Goal: the strain along [001] under uniaxial stress at which the band gap of HfPtSi (half-Heusler) reaches 1.207 eV, within 0.008 eV. Calculations with PBE in GPAW 26.7.0 answer this. Calculations can be run at 0, +1, +2 and +3 % and at no other settings.

We start at 0 % and obtain 1.229 eV. Result of the first run: too high, at the end of the range of settings. The search therefore continues on the one remaining side, with +1 %, which gives 1.190 eV. Neither 0 % nor +1 %, adjacent among the available settings, comes within tolerance of the target, although 1.207 eV lies between their results. The nearer one is +1 % (1.190 eV). Interpolating linearly, the target would be reached at about +0.6 %.